**Maximum zone-centre phonon frequency without LO shift across crystals of four elements**

I used PET-OMat-S in UPET to find which of 14 crystals of four elements reaches a maximum zone-centre phonon frequency without LO shift of 273.73 cm⁻¹. The tolerance was 20.00 cm⁻¹, and each run covered one candidate.

From earlier calculations we have the bulk modulus for each candidate:

```
candidate	bulk modulus (GPa)
Zr2GaInN4 (Cmmm)	177.80
Al8Ni5Cu2Rh (Cmmm)	151.15
MnCr3GaIn (P4mm)	130.85
Pd4Pt2SiGe2 (Pm)	163.13
TiV2WO8 (C2/m)	196.48
Pb4TeSeS2 (C2/m)	47.09
V3Al2WC2 (P3m1)	173.28
YAlIn2N4 (C2/m)	160.28
Al3CoAgPt (P4mm)	132.77
NbAl2Mo3N6 (P3m1)	292.79
MnWSeS (P3m1)	93.09
Zn2Cd3TeS4 (I-4m2)	53.28
Al4SbAs2P (Pmm2)	64.75
GaIn2AsN2 (P3m1)	86.85
```

Earlier results for crystals of four elements show that those with a higher bulk modulus mostly have a higher maximum zone-centre phonon frequency without LO shift. I used that to choose among the candidates. Pb4TeSeS2 came first. Its maximum zone-centre phonon frequency without LO shift is 174.57 cm⁻¹. That is too low. So the next candidate has a higher bulk modulus: GaIn2AsN2, at 86.85 GPa. It gives 563.52 cm⁻¹. A straight line through the last two points suggests a bulk modulus of about 57.23 GPa. So I took Zn2Cd3TeS4, at 53.28 GPa, the closest remaining match. That gives 282.46 cm⁻¹. That matches the target of 273.73 cm⁻¹. The search ends with this crystal, after three runs.